# Picking out one of the point defects in crystals that contain caesium by its change in volume per atom

The aim is to find, among 11 point defects in crystals that contain caesium, a crystal whose change in volume per atom is −1.01 % to within 0.10 %. Each candidate is calculated in turn with PET-MAD-S 1.6 using UPET.

For each candidate, the distance to the site's neighbours is known from previous calculations and is shown below.

| candidate | crystal structure | defect | mean distance to neighbours (Å) |
|---|---|---|---|
| Cs2SeBr6 | Fm-3m | Ba-doped, cell of 36 atoms | 3.661 |
| CsBi2 | cubic Laves | Cd-doped, cell of 24 atoms | 3.300 |
| Cs2WCl6 | Fm-3m | Se-doped, cell of 36 atoms | 2.271 |
| Cs2LiIrC6N6 | Fm-3m | K-doped, cell of 32 atoms | 3.830 |
| CsLaSi4 | C222_1 | 12.5% K | 3.712 |
| Cs2SiSe4 | C2/m | Al-doped, cell of 28 atoms | 2.388 |
| CsGaRe2O6 | P4/mmm | Nb-doped, cell of 30 atoms | 2.053 |
| Cs3Sb2Cl9 | P321 | Se-doped, cell of 28 atoms | 2.658 |
| Cs2TeI6 | Fm-3m | Se-doped, cell of 36 atoms | 2.842 |
| CsRbPtI6 | F-43m | Ba-doped, cell of 36 atoms | 3.895 |
| Cs2SnCl6 | Fm-3m | 12.5% Ba | 3.503 |

Among point defects in crystals that contain caesium, earlier results indicate that a larger distance to the site's neighbours usually goes with a smaller change in volume per atom. That trend is used to guide the search.

Ba-doped Cs2SeBr6 was calculated first and gives a change in volume per atom of −2.51 %.

Being too low, this calls for a candidate with a distance to the site's neighbours that is smaller. Se-doped Cs2TeI6, at 2.842 Å, gives −1.39 %.

A linear estimate from the last two results points to a distance to the site's neighbours of roughly 2.564 Å. The nearest remaining crystal is Se-doped Cs3Sb2Cl9 (2.658 Å), and its result is −1.01 %.

That matches the target of −1.01 %, and the search ends after three runs.